For Mg4Zn3O7 (C2/m), the share of Zn replaced by Cd was varied to bring the lattice parameter c to 7.10 Å, within 0.02 Å. Each run was a SevenNet-l3i5 calculation in SevenNet. We were able to run the calculations at 0, 33.3, 66.7 and 100 % and at no other settings.

The first run, at 33.3 %, gave 6.84 Å. The value was below the target. Since one run could not show the direction, a second run was made at 100 %, which gave 7.10 Å. Since this lay within the tolerance, no further runs were needed, and two runs had been made in total.